Which biaxial strain in the (0001) plane gives Zr2HfCrN4 (R3m) an in-plane stress of 3.027 GPa, within 0.700 GPa? Runs with SevenNet-l3i5 in SevenNet settle this. Restrict the search to -2, -1, +1 and +2 %, since these are the only settings at which runs can be carried out.

At -2 % the result is -6.455 GPa. At present the value is too low. It is known that more stretching needs more tensile stress, so the search moves to +1 %. This gives 3.382 GPa.

This is within the tolerance of the target, so the search ends here. By interpolation, the setting for exactly 3.027 GPa is about +0.89 %.